**The formation energy of crystals of space group R3m that contain germanium and the search for a given value**

I searched 14 crystals of space group R3m that contain germanium for a formation energy of -0.194 eV/atom, allowing 0.040 eV/atom. The calculations were made with PET-OMat-S in UPET, one candidate after another.

As a starting point, here are the mean nearest-neighbour distances of the candidates from earlier calculations.

```
candidate,mean nearest-neighbour distance (Å)
Si13Ge,2.3685
Ge3N2,2.1246
Si2Ge2Sn,2.4667
GeSn2N4,2.0373
GeC4,1.6382
Si4GeSn3C8,1.9484
Si3Ge3PbC,2.1995
Co3Ge2SeS,2.2867
Si7Ge4C3,2.1092
LiFe6Si3Ge,2.4070
Si2Ge7Sn,2.4775
Ge5Sn2C,2.3790
Ge4PbC5,2.0079
Zn2AuPdGe2,2.5916
```

For crystals of space group R3m that contain germanium, earlier results indicate that the formation energy is mostly lower where the mean nearest-neighbour distance is larger. The choice of candidates followed this.

The first calculation, for GeSn2N4, gave 0.172 eV/atom. As the value was too high, I moved to Si13Ge, whose mean nearest-neighbour distance of 2.3685 Å is larger. It gave 0.004 eV/atom. That is too high, so I took a crystal with a larger mean nearest-neighbour distance next: Si2Ge7Sn, with a mean nearest-neighbour distance of 2.4775 Å. It gave 0.049 eV/atom. Against the rule of thumb, Si2Ge7Sn took the value away from the target, which shows that the mean nearest-neighbour distance is not all that counts. The search continued from there. To bring the value down, the next crystal needed a larger mean nearest-neighbour distance. I took Zn2AuPdGe2, with 2.5916 Å, and the result was -0.186 eV/atom. The search can stop here, as this crystal matches the target value, -0.194 eV/atom.